The question was which of 11 crystals of space group Amm2 that contain aluminium has a bulk modulus of 67.0 GPa, within 5.0 GPa. I calculated the bulk modulus one candidate at a time with SevenNet-0 in SevenNet 0.13.0.

I have listed the formation energy for every candidate below, as known from earlier calculations.

```
candidate      formation energy (eV/atom)
Zr3Ti3Al2Ni                        −0.305
Al2GaBAs3N                         −0.292
Ti3Al8W                            −0.406
Al4SiSnO10                         −2.656
VMnAlB2                            −0.608
Y2Al2SiGe                          −0.678
ZrHf3Al12                          −0.432
Li4TaAlO6                          −2.521
Al2GaBSb3N                         −0.038
Al4As3P                            −0.533
Zr2HfTi3Al2Ni                      −0.302
```

Among crystals of space group Amm2 that contain aluminium, a higher formation energy has mostly gone with a lower bulk modulus in earlier results. That steered which candidate I picked next. Al4SiSnO10 came first and gave 184.9 GPa. That is too high, so the next candidate needed a higher formation energy: ZrHf3Al12, with −0.432 eV/atom. It gave 102.4 GPa. The value was above the target. Going to a higher formation energy meant Al2GaBSb3N, at −0.038 eV/atom, which gave 53.9 GPa. A linear estimate from the last two results gives a formation energy of about −0.144 eV/atom. The nearest candidate still left was Al2GaBAs3N (−0.292 eV/atom), which gave 76.0 GPa. Unfortunately, the search ended without finding it. What the results and the search rule point to is a formation energy between −0.292 eV/atom and −0.038 eV/atom, and there is no untested candidate left in that range. The closest value was that of Al2GaBAs3N, at 76.0 GPa.